In this example, the question is at which share of S replaced by Se the mean nearest-neighbour distance of NiPS3 (single layer) reaches 2.13 Å, within 0.01 Å. To answer it, we run calculations with PET-OMat-S in UPET. For this question, the allowed settings are 0, 33.3, 66.7, 83.3 and 100 %. A run at any other setting is not possible.

The first calculation, at 66.7 %, gives 2.20 Å.
Too high so far. One run is not enough to tell the direction, so the next calculation is at 33.3 %, giving 2.16 Å.
From the last two runs, a linear estimate puts the target at roughly 8 %. We take 0 %, the nearest available setting, and obtain 2.13 Å.
Since this lies within the tolerance, no further runs are needed.